Out of 11 crystals of two elements, which one has a minimum direct gap of 1.08 eV within 0.20 eV? Candidates are calculated one at a time with PBE in ABINIT 10.8.3 to answer this. The crystal structures were relaxed beforehand with PBEsol. For all candidates the mean atomic mass is known in advance, as shown in the following table.

| candidate | mean atomic mass (u) |
|---|---|
| PtAs2 (Pa-3) | 115.0 |
| CO2 (P6_222) | 14.7 |
| Y2O3 (Ia-3) | 45.2 |
| SiO2 (C222_1) | 20.0 |
| CaF2 (fluorite) | 26.0 |
| Al2Se3 (R3) | 58.2 |
| ZnTe (zinc blende) | 96.5 |
| SiSn (P6_3/mmc) | 73.4 |
| GeC3 (Imm2) | 27.2 |
| SiGe3 (P3m1) | 61.5 |
| TiO2 (fluorite) | 26.6 |

Among crystals of two elements, earlier results indicate that a higher mean atomic mass usually goes with a smaller minimum direct gap. That trend is used to guide the search. Starting with CO2, the calculation gives 6.39 eV. As the result lies above the target, the search continues with SiSn, where the mean atomic mass is higher at 73.4 u, and obtains 0.31 eV. Following a linear estimate based on the last two results, a mean atomic mass near 66.0 u should hit the target. Among the candidates left, SiGe3 (61.5 u) is nearest and gives 0.26 eV. The result for SiGe3 moved away from the target, against the rule of thumb, so the mean atomic mass is evidently not all that matters. The search continues regardless. Being too low, this calls for a candidate with a mean atomic mass that is lower. Y2O3, at 45.2 u, gives 4.29 eV. A linear estimate from the last two results points to a mean atomic mass of roughly 58.2 u. The nearest remaining crystal is Al2Se3 (58.2 u), and its result is 1.22 eV. Since this meets the target value 1.08 eV, the search is finished.